This part of the data set records a search for the pressure that brings the mean nearest-neighbour distance of CoNiPt2Si2 (R3m) to 2.2781 Å, to within 0.0020 Å, using calculations with r2SCAN in VASP. Calculations in this data set can be run only at 0, 3, 6 and 12 GPa, and no intermediate settings are available.

At 0 GPa, the starting point, the calculation yields 2.3170 Å.
The value so far was too high, and since pressure usually brings the atoms closer together, the search moved to 3 GPa, which gave 2.3064 Å.
Drawing a straight line through the two most recent results puts the target at about 11.0 GPa. The closest setting that can be used is 12 GPa, which gives 2.2777 Å.
This meets the target of 2.2781 Å within the tolerance, and the search stopped after three runs in total.